Calculations with PET-MAD-S 1.6 in UPET 0.3.1 were run one candidate at a time to find which of 17 crystals of space group Pm gives a mean nearest-neighbour distance of 2.387 Å within 0.040 Å.

The table below gives the known mean atomic mass for every candidate.

```
candidate      mean atomic mass (u)
Zr2TiNbSi4                    54.45
Si3CN4                        19.04
Ga3AlN4                       36.52
ZrV3Si4                       44.55
Al5Ga3Sb4As4                  70.68
Ta3NbO10                      56.84
AlGaIn2Sb2As2                 89.96
HfSi5N8                       30.78
Al2GaInP4                     45.30
Zr2Si3GeN8                    32.24
AlGa7SbAs5P2                  67.09
Si8GeC3                       27.78
Al6Sb2AsP3                    47.77
ZrSi2N4                       29.06
Si6Ge4SnPbC4                  52.06
Li2SeC2SN2                    22.12
ScAlGa2N4                     33.43
```

Previous results for crystals of space group Pm had shown that a higher mean atomic mass was mostly accompanied by a larger mean nearest-neighbour distance, and the next pick was based on this.

The first candidate was Al6Sb2AsP3, with a mean nearest-neighbour distance of 2.438 Å.

Since the value exceeded the target, Al2GaInP4 was chosen for its lower mean atomic mass of 45.30 u. The result was 2.384 Å.

This crystal matched the requirement, and the search ended after two runs.